**Picking from crystals that contain vanadium by formation energy**

Goal: which of 10 crystals that contain vanadium has a formation energy of -0.4515 eV/atom, within 0.0300 eV/atom? Formation energy calculated one candidate at a time, with vdW-DF-cx in SIESTA 5.4.2.

The table lists the mean nearest-neighbour distance for each candidate. These values come from earlier calculations.

```
candidate          mean nearest-neighbour distance (Å)
VGa (P4/mmm)                                    2.6380
TaVO5 (P2_1/m)                                  1.7991
VInP2Br2 (P-6m2)                                2.6230
V2MnFe (P4/mmm)                                 2.4609
VSnS4 (P2/m)                                    2.4155
NbVSi2 (Immm)                                   2.5211
V2MnCo (P4/mmm)                                 2.4639
VSi2 (I4/mmm)                                   2.5636
TiVSi2 (Cmmm)                                   2.5227
V3Ag2TeS6 (P-62m)                               2.4009
```

For crystals that contain vanadium, a larger mean nearest-neighbour distance mostly goes with a higher formation energy. That is from earlier results. We use it to pick the next candidate.

V3Ag2TeS6 first. Result: -0.9313 eV/atom. This is below the target, so a crystal with a larger mean nearest-neighbour distance is next: TiVSi2, with 2.5227 Å. It gives -0.4568 eV/atom. That matches the target of -0.4515 eV/atom. This is the crystal we looked for.